Progress report: searching crystals of space group Cm for a chosen density

The question is which of 12 crystals of space group Cm has a density of 4.35 g/cm³, within 0.07 g/cm³. We calculate the density with r2SCAN in the unnamed plane-wave code, one candidate at a time.

Below is the mean atomic mass of each candidate, which is available before any of the new calculations.

```
candidate       mean atomic mass (u)
AlGa6In5Sb9As3                 97.50
Ti3WSi8                        46.01
BeCu2SiSeS3                    42.42
Zn3CdSeS3                      60.46
Mg2ZnHgTe3S                    91.18
Ag10P2S8ICl3                   67.93
Cd3Te2Se                      111.90
CaCu2SiSeS3                    46.30
GeSn2TeSe3                     96.37
CaCuAuSn2                     107.60
Mg2HgSeS2                      65.38
Ga2In2Sb2AsP                   89.81
```

For crystals of space group Cm, previous results suggest that the mean atomic mass and the density tend to rise together: a higher mean atomic mass mostly means a higher density. The search makes use of this.

Our first calculation was for Ga2In2Sb2AsP. Its density is 5.33 g/cm³. The target lies lower, so we went to a crystal with a lower mean atomic mass: Mg2HgSeS2, at 65.38 u, which gives 4.37 g/cm³. This crystal is the one we were looking for, so the search stops here.